# Crystals of three elements: selection by volume per atom

One of 9 crystals of three elements is to be found whose volume per atom is 37.2 Å³, to within 0.7 Å³. PBE calculations in VASP 6.6.1 treat one candidate at a time.

The table lists the known mean atomic mass of each candidate.

| candidate | mean atomic mass (u) |
|---|---|
| Ti5Si2Te (F-43m) | 52.9 |
| CdSb2O2 (R-3m) | 77.6 |
| CaGaF3 (P4/nmm) | 33.4 |
| Cd2TeO (I4/mmm) | 92.1 |
| DyMgSb3 (Pmmm) | 110.4 |
| KMgF3 (P6_3/mmc) | 24.1 |
| Na2PS (P6/mmm) | 27.3 |
| Zr3SnSe (P4/mmm) | 94.3 |
| In2GeO4 (P-42m) | 52.3 |

Guide: among crystals of three elements, earlier results link a higher mean atomic mass with a larger volume per atom in most cases. The first candidate is Na2PS. Its volume per atom comes out as 22.8 Å³. Too low, so next a crystal with a higher mean atomic mass: CdSb2O2, at 77.6 u. It gives 37.4 Å³. That is the crystal we were looking for, found after two runs.